Required share of Al replaced by Sc for a given mean nearest-neighbour distance of GaAlAs2 (P3m1)

I want to know at what share of Al replaced by Sc the mean nearest-neighbour distance of GaAlAs2 (P3m1) comes to 2.454 Å, within 0.003 Å, and I determine this from r2SCAN calculations run in the unnamed plane-wave code. For this check, calculations are possible at 0, 33.3, 66.7 and 100 % only, and I cannot add intermediate settings.

At 66.7 % the result is 2.484 Å.

Too high. A single run gives no direction, so I added a run at 0 % and got 2.454 Å.

This value is acceptable, and I stopped the search.